**A search among crystals that contain oxygen for a given density**

The task is to find, among 12 crystals that contain oxygen, one with a density of 4.582 g/cm³ ± 0.200 g/cm³. Candidates are calculated one by one with vdW-DF-cx in VASP.

The candidates and their known mean atomic mass are as follows:

```
candidate	structure	mean atomic mass (u)
BPO4	I-4	18
TiO	WC type	32
SnO2	rutile	50
KNbO3	cubic perovskite	36
Ca3PbO	Pm-3m	69
BaO2	I4/mmm	56
NiO	rock salt	37
FeO	rock salt	36
SiO2	P6_422	20
RhO2	fluorite	45
TiO2	P4_2/mnm	27
TiO	P4/mmm	32
```

The candidates are crystals that contain oxygen. In earlier results for such crystals, a higher mean atomic mass mostly went with a higher density. This rule guides the search.

SiO2 goes first and gives 2.396 g/cm³. The result is below the target, so a crystal with a higher mean atomic mass comes next. This is KNbO3, with 36 u. Its result is 4.692 g/cm³. This crystal meets the target of 4.582 g/cm³. The search stops here.